### A chosen effective hole mass sought among crystals that contain selenium

Among 10 crystals that contain selenium, one with an effective hole mass of 0.444 mₑ within 0.050 mₑ is sought. LDA calculations in GPAW with local orbitals, one candidate at a time. Crystal structures relaxed with r2SCAN+rVV10 before these calculations. Each candidate's band gap is already known from earlier calculations:

\begin{tabular}{lrr}
\hline
candidate & structure & band gap (eV) \\
\hline
SnPbSeS & Amm2 & 0.5 \\
Ge3SnTeSe3 & Pm & 0.5 \\
GeSe & Pnma & 0.8 \\
Sn8Te3Se4S & Pm & 0.6 \\
Ge2SeS & Pmc2\_1 & 0.9 \\
GeSn3Se4 & Cmc2\_1 & 0.7 \\
Ge2Sn2Te3Se & Pm & 0.3 \\
Pb4TeSe2S & Pm & 0.4 \\
Ge4Se3S & Pm & 0.9 \\
Ge4Te2SeS & Pm & 0.3 \\
\hline
\end{tabular}

For crystals that contain selenium, earlier results link a larger band gap mostly to a larger effective hole mass. The choice of candidates follows this.

The first candidate, GeSn3Se4, gives 0.364 mₑ. Since the target is undershot, the next candidate is Ge2SeS, whose band gap is larger at 0.9 eV, and it returns 1.367 mₑ. Above the target, so a smaller band gap is tried next. GeSe, at 0.8 eV, gives 1.323 mₑ. No match found. The wanted crystal should have a band gap from 0.7 eV to 0.8 eV, and none of the remaining candidates lies there. The nearest result was that of GeSn3Se4, 0.364 mₑ.